The aim is to find the biaxial strain in the (0001) plane that brings the mean nearest-neighbour distance of Na3LiS4 (P3m1) to 2.473 Å, to within 0.002 Å. Calculations use LDA in VASP. We can run at -2, -1, 0, +1 and +2 % only.

First, at -1 %: 2.444 Å.

It is known that stretching a crystal usually moves its atoms apart. As the current value is too low, the search moves to 0 % and obtains 2.453 Å.

The linear estimate from the last two runs is about +2.2 %. At +2 %, the nearest setting available, the result is 2.472 Å.

Since this falls within the tolerance, no further run is needed.